Target: a band gap of 3.903 eV for Sc2AlGaO6 (Cm), with a tolerance of 0.020 eV. We vary the pressure and calculate each case with PBE in SIESTA. The available runs are at 0, 2.5, 5 and 7.5 GPa only.

Starting from 0 GPa, we obtain 3.573 eV. The first run used a setting at the end of the range. Its result was too low. Only settings on one side remain. The next run uses 5 GPa. It gives 3.896 eV. The result matches 3.903 eV within the tolerance, which ends the search after two runs.